I want the pressure at which BaF2 (fluorite) has a minimum optical phonon frequency of 197 cm⁻¹, to within 3 cm⁻¹. The runs are PBEsol calculations in VASP. Runs are possible at 0, 2, 4, 6 and 8 GPa only, so I have to work with those points.

I start at 0 GPa, which gives 182 cm⁻¹. My first run was at one end of the range of settings, and its value came out too low. That leaves only settings on one side, so I ran 4 GPa next. It gives 211 cm⁻¹. Drawing a straight line through the last two results, I expect the target near 2.1 GPa. I run the closest setting, 2 GPa, and get 198 cm⁻¹. Close enough to 197 cm⁻¹. I stop the search after three runs.